So, for V3W4N7 (P3m1), we're looking for the strain along [0001] under uniaxial stress where the mean nearest-neighbour distance comes out at 2.139 Å, within 0.001 Å. Each run is a PET-OMat-S calculation in UPET. The runs available to us cover -1.6, -0.8, 0, +0.8 and +1.6 %, and nothing in between.

Our first run is at +0.8 %, and it returns 2.143 Å.

Here is the reasoning. The value is too high, and stretching a crystal usually moves its atoms apart. Following that, we pick -0.8 % and get 2.134 Å.

Drawing a straight line through these two points, the target falls at roughly +0.09 %. We go to 0 %, the closest setting we can use, and get 2.138 Å.

That is within the tolerance, so we stop.